For BN (wurtzite), the maximum zone-centre phonon frequency without LO shift should come to 1109.44 cm⁻¹, within 0.90 cm⁻¹. Calculations with PBEsol in Quantum ESPRESSO determine the strain along [11-20] under uniaxial stress needed. Calculations are available only at the following settings: 0, +1, +2 and +3 %.

At +3 %, the result is 1104.08 cm⁻¹. The opening run took the outermost setting and fell short of the target. This leaves a single direction open. Moving to +1 % gives 1112.11 cm⁻¹. A straight line through the last two runs reaches the target at about +1.7 %. The nearest available setting is +2 %, which gives 1107.75 cm⁻¹. No available setting reaches the tolerance. The results for +1 % and +2 %, which are neighbours, lie on either side of the target of 1109.44 cm⁻¹. Choosing the closer one gives +2 % with 1107.75 cm⁻¹. On a straight line between them the target lies at about +1.6 %.